Control of the volume per atom of BaZrO3 (cubic perovskite) by the biaxial strain in the (110) plane

For BaZrO3 (cubic perovskite), the biaxial strain in the (110) plane is sought at which the volume per atom comes to 15.6 Å³ within 0.1 Å³. The runs use PBE in CP2K. Calculations are available only at the following settings: -1.2, 0, +1.2 and +2.4 %.

The run at 0 % comes first and gives 15.3 Å³. The value so far is too low. Since stretching a crystal usually gives it more volume, the next run uses +2.4 %, which gives 15.8 Å³. The last two runs, joined by a straight line, meet the target at about +1.4 %. The run at +1.2 %, the nearest available, gives 15.6 Å³. With this value inside the tolerance, the search is complete after three runs.

All runs, in the order performed, are collected in the table below.

| strain (%) | volume per atom (Å³) |
|---|---|
| 0 | 15.3 |
| 2.4 | 15.8 |
| 1.2 | 15.6 |